# Search among crystals of space group C2/m for a given mean nearest-neighbour distance

The task is to find which of 14 crystals of space group C2/m has a mean nearest-neighbour distance of 2.604 Å, within 0.030 Å. The mean nearest-neighbour distance is calculated for one candidate at a time with PBE+D3(BJ) in VASP.

The mean atomic mass is already known for every candidate and is listed below.

```
candidate     mean atomic mass (u)
PSeS                            47
Nb5S8                           55
Sb4As3I3                       109
ZnSe3N                          63
BiSbTe2Se                      133
Sc2Bi2As3Cl3                    84
NbSn2Se6                        89
Sc2Bi2As3Br3                    97
Sc2Bi2As3I3                    111
VPtSe4                          94
CdHgBr4                        105
ZnPS3                           39
ZrHfSn2Se4S4                    79
Zr3Se2S4                        62
```

Earlier results for crystals of space group C2/m show that those with a higher mean atomic mass mostly have a larger mean nearest-neighbour distance. This trend guides the choice of candidates here.

The first calculation, for PSeS, yielded 2.212 Å. As the value is too low, the search moved to a higher mean atomic mass, choosing Sc2Bi2As3Cl3 (84 u). The calculation gave 2.659 Å. The straight line through the two latest results met the target at a mean atomic mass of about 79 u, and ZrHfSn2Se4S4, at 79 u, was the nearest candidate left. It gave 2.609 Å. The result matches the target of 2.604 Å, so this is the crystal that was looked for. The search took three runs.